# Screening films that contain zinc for a target ionisation energy

One candidate at a time, the ionisation energy of 9 films that contain zinc is calculated with SCAN in VASP until one lies within 0.07 eV of 4.92 eV. Structures used here come from an earlier relaxation with PBEsol. Each candidate's band gap, known from earlier calculations, appears in the following table.

\begin{tabular}{lrrr}
\hline
candidate & crystal structure & film & band gap (eV) \\
\hline
Zn2Te3O8(001) & C2/c & 17.3 Å & 3.6 \\
CdZnS2(11-20) & – & 8 Å, S at the surface & 2.6 \\
Zn4CdSe5(11-20) & R3m & 4.0 Å & 2.6 \\
ZnCd2SeS2(010) & Imm2 & 6.1 Å & 2.0 \\
Zn5Te2S3(110) & – & 10 Å, Te at the surface & 1.5 \\
Zn3Hg2SeS4(010) & Imm2 & 7.9 Å & 1.2 \\
Mg4ZnO5(100) & C2/m & 12.9 Å & 0.5 \\
Mg2ZnO3(10-10) & P-3m1 & 10.4 Å & 0.3 \\
Zn2Cd3Se2S3(11-20) & R3m & 4.1 Å & 2.6 \\
\hline
\end{tabular}

The choice draws on earlier results for films that contain zinc: those with a larger band gap mostly show a higher ionisation energy.

1. For Zn4CdSe5(11-20), the first candidate, the ionisation energy comes out as 6.02 eV.
2. Too high. Next comes Zn3Hg2SeS4(010), whose band gap is smaller, at 1.2 eV, and its result is 5.50 eV.
3. With the result too high, Mg4ZnO5(100) is chosen for its smaller band gap of 0.5 eV. It yields 4.41 eV.

No remaining candidate has a band gap between 0.5 eV and 1.2 eV, which is where the results so far and the guiding rule put the wanted crystal. The search therefore ends without finding it. The nearest value was 4.41 eV, obtained for Mg4ZnO5(100).